Identifying a crystal with a specified mean nearest-neighbour distance among crystals that contain zirconium

Among 12 crystals that contain zirconium, one with a mean nearest-neighbour distance of 2.621 Å within 0.030 Å is sought. Each candidate is calculated separately using r2SCAN in VASP.

Known values of mean atomic mass for each candidate are given in the table.

\begin{tabular}{lr}
\hline
candidate & mean atomic mass (u) \\
\hline
ZrTi5 (P-62m) & 55.1 \\
ZrTaNb2N4 (P-6m2) & 64.3 \\
ZrHf3O8 (P1) & 62.9 \\
Zr2Zn4SiGeN8 (P1) & 41.0 \\
ZrSnO3 (P4mm) & 51.6 \\
ZrCr2CN2 (I4mm) & 39.2 \\
ZrTiS4 (P-4m2) & 44.6 \\
Zr2TaC3 (P-3m1) & 66.6 \\
ZrSeS (Imma) & 67.4 \\
BaSr2Zr2SnO9 (Cmmm) & 50.5 \\
ZrNbC (P3m1) & 65.4 \\
Mg2ZrHfTi2O10 (Cm) & 35.9 \\
\hline
\end{tabular}

Earlier results for crystals that contain zirconium show that those with a higher mean atomic mass mostly have a larger mean nearest-neighbour distance. This was used to guide the choice. The first calculation is for ZrNbC and gives 2.238 Å. The value is under the target. Next is ZrSeS, whose mean atomic mass is higher, at 67.4 u. The result is 2.613 Å. This is the crystal being searched for, and the search ends after two runs.